KLiTa2O6 (Pmm2): adjusting strain along [010] under uniaxial stress to reach a given uniaxial stress

Using MACE at the MACE-MPA-0 level, we searched for the strain along [010] under uniaxial stress giving KLiTa2O6 (Pmm2) a uniaxial stress of -2.2 GPa, within 0.5 GPa. The settings open to us are limited to -1.6, -0.8, +0.8 and +1.6 %.

At +0.8 % the result is 2.3 GPa. The current value is too high. As more stretching needs more tensile stress, -1.6 % is the sensible next step, and it gives -4.6 GPa. Drawing a straight line through the last two results suggests about -0.77 %. The nearest setting we can use is -0.8 %, giving -2.3 GPa. That meets the tolerance, and the search finishes after three runs.